## Finding the pressure at which Sn2Se3S (P3m1) reaches a wanted lattice parameter c

At which pressure does the lattice parameter c of Sn2Se3S (P3m1) reach 11.07 Å, within 0.04 Å? We answer this with PBE+D3(BJ) calculations in CP2K. Runs can be performed at 0, 1.5, 3, 4.5 and 6 GPa, but not at any intermediate setting.

Starting at 0 GPa, we obtain 11.76 Å. The value we have is too high, and pressure usually shortens the lattice parameters. This places the next run at 1.5 GPa, which returns 11.39 Å.

The last two runs suggest, on a straight line, a setting of about 2.8 GPa. We use 3 GPa and get 11.14 Å. Not far enough yet. Continuing to 4.5 GPa gives 10.96 Å. The target of 11.07 Å lies between the results for 3 GPa and 4.5 GPa, which are neighbouring settings, but neither is within the tolerance. The closest is 3 GPa, with 11.14 Å. A straight line between the two results reaches the target at about 3.6 GPa.